Which of 13 crystals with the zinc-blende structure has a width of the top valence band of 3.01 eV, within 0.20 eV? The width of the top valence band is calculated one candidate at a time with PBE in the unnamed plane-wave code.

The following table gives the volume per atom of every candidate. The values come from earlier calculations.

| candidate | volume per atom (Å³) |
|---|---|
| YP | 31.10 |
| CsBr | 68.74 |
| ZnTe | 29.49 |
| InP | 26.46 |
| BaS | 43.53 |
| NaCl | 30.57 |
| BAs | 13.90 |
| ZnS | 20.16 |
| CsI | 83.51 |
| BP | 11.76 |
| BiB | 21.07 |
| CdS | 26.02 |
| GaAs | 23.71 |

Earlier results for crystals with the zinc-blende structure show that those with a larger volume per atom mostly have a smaller width of the top valence band. This guides the choice.

We start with YP, which gives 0.81 eV.

The result falls short of the target. We move to BP, with a smaller volume per atom of 11.76 Å³, and get 5.43 eV.

From a straight line through the last two points, the target lies near a volume per atom of 21.89 Å³. We take BiB, at 21.07 Å³, and get 4.05 eV.

A straight line through the last two results puts the target at a volume per atom of about 28.09 Å³. Of those left, ZnTe is nearest, with 29.49 Å³. It gives 2.43 eV.

Linear estimate: a volume per atom of about 26.48 Å³. Nearest candidate left: InP, with 26.46 Å³. Result: 2.69 eV.

This is too low. A crystal with a smaller volume per atom is next: GaAs, with 23.71 Å³. It gives 3.12 eV.

This is the crystal sought. The search ends after six runs.